For Ti2PdPtSi2 (Pmn2_1), the biaxial strain in the (100) plane giving a mean nearest-neighbour distance of 2.476 Å within 0.001 Å is sought by calculation (PET-OMAD-S, UPET). Runs can be set up at 0, +1, +2 and +3 %. Intermediate settings are not possible.

At +3 % the first run gives 2.489 Å.

So far the value is too high. The next run uses +1 %, chosen because stretching a crystal usually moves its atoms apart. It gives 2.477 Å.

The target was 2.476 Å, and this result is within tolerance. Done.